We search 13 crystals that contain hafnium for a volume per atom of 17.18 Å³, allowing 0.30 Å³. The candidates are calculated one after another with r2SCAN, using the unnamed code.

For all candidates, the mean atomic mass is known in advance:

| candidate | structure | mean atomic mass (u) |
|---|---|---|
| HfNb3C2N2 | P-6m2 | 63.66 |
| SrHf2PbO6 | I-42m | 74.78 |
| Hf4SiC3 | P6_3/mmc | 97.26 |
| Hf2TiNbN4 | I-4m2 | 69.22 |
| Ba3ZrHf2O9 | P-3m1 | 66.95 |
| HfTiTe4 | P-4m2 | 122.79 |
| HfMoO5 | Pmc2_1 | 50.63 |
| HfNb3N4 | I4/mmm | 64.15 |
| Hf2SnC | P6_3/mmc | 121.93 |
| ZrHf3O8 | Pmm2 | 62.89 |
| Hf3N4 | Fd-3m | 84.50 |
| ZrHfTi2N4 | P4mm | 52.68 |
| HfCdO3 | R-3 | 67.78 |

In crystals that contain hafnium, as earlier results show, the volume per atom is mostly larger where the mean atomic mass is higher. This points to which candidate to take.

First, Ba3ZrHf2O9 is calculated. The result is 14.67 Å³.

Too low. A higher mean atomic mass should help, so the next candidate is SrHf2PbO6, with a mean atomic mass of 74.78 u. It gives 13.79 Å³.

The rule of thumb fails for SrHf2PbO6, whose result moved away from the target. So the mean atomic mass is not the whole story. We continue the search. To bring the value up, we pick a crystal whose mean atomic mass is higher: Hf4SiC3, at 97.26 u. The result is 14.01 Å³.

This is too low, so the next candidate should have a higher mean atomic mass: Hf2SnC, with 121.93 u. It gives 17.32 Å³.

Its value matches the target of 17.18 Å³ within the tolerance, and the search stops after four runs.